**Locating the biaxial strain in the (10-10) plane at which NbCu2BrN2 (P-6m2) reaches a target mean nearest-neighbour distance**

The question is which biaxial strain in the (10-10) plane brings the mean nearest-neighbour distance of NbCu2BrN2 (P-6m2) to 2.145 Å, within 0.002 Å. Calculations with PET-MAD-S 1.6 in UPET 0.3.1 answer it. The available settings are limited to 0, +1.5, +3 and +4.5 %.

First run, at 0 %: 2.142 Å. The result so far is too low, and stretching a crystal usually moves its atoms apart. This points to +1.5 %, which gives 2.150 Å. The search ends without a match. Settings 0 % and +1.5 % are adjacent and bracket the target of 2.145 Å. Neither result is within tolerance. Closest: 0 %, with 2.142 Å. A straight line between them gives about +0.6 %.